# Tuning the minimum direct gap of ZrTiPb2O6 (P4mm) through the biaxial strain in the (001) plane

To find the biaxial strain in the (001) plane at which ZrTiPb2O6 (P4mm) attains a minimum direct gap of 2.669 eV, within 0.020 eV, we performed a series of r2SCAN+rVV10 calculations with VASP. The crystal structures used in these calculations had been relaxed beforehand with PBE. Since runs are possible only at 0, +0.5, +1 and +1.5 %, the answer is restricted to these values.

Starting at 0 %, we obtain 2.822 eV. With the first run at the edge of the range giving too high a value, the search could continue in one direction only, and the run at +1 % then gave 2.575 eV. A straight line through the last two results reaches the target at about +0.62 %. The nearest available setting is +0.5 %, which gives 2.678 eV. The calculation at +0.5 % gives 2.678 eV, which satisfies the target of 2.669 eV. In total, three runs were needed.